Density of AlInAs2 (P-3m1) as a function of pressure

For AlInAs2 (P-3m1), we look for the pressure that brings the density to 4.79 g/cm³, to within 0.02 g/cm³, using rVV10 calculations in Quantum ESPRESSO 7.5. The available settings are limited to 0, 1, 2 and 3 GPa.

At 1 GPa, the first result is 4.70 g/cm³.

The value so far is too low. Since pressure raises the density, the next run uses 2 GPa, which gives 4.80 g/cm³.

That is within tolerance of the target, so the search stops here after two runs.